Searching over the pressure for a target change in volume per atom in ScGaIn2N4 (P3m1)

This section shows how the pressure needed for a change in volume per atom of -1.89 % in ScGaIn2N4 (P3m1) can be found by calculation. We accept a deviation of 0.20 % and use PBE in VASP 6.6.1. It should be kept in mind that runs are possible at 2.5, 5, 7.5 and 10 GPa and at no other settings.

We begin at 10 GPa and obtain -6.28 %. With the first run at an end of the range and its result too low, the remaining candidates lie on one side. 5 GPa is run next and gives -3.41 %. If we draw a straight line through the last two runs, it meets the target at roughly 2.4 GPa. We therefore take the nearest available setting, 2.5 GPa, and obtain -1.78 %. The result meets the target of -1.89 % within the tolerance, and no further runs are needed.

The table below lists all the runs described above, in the order in which they were carried out.

| pressure (GPa) | change in volume (%) |
|---|---|
| 10 | -6.28 |
| 5 | -3.41 |
| 2.5 | -1.78 |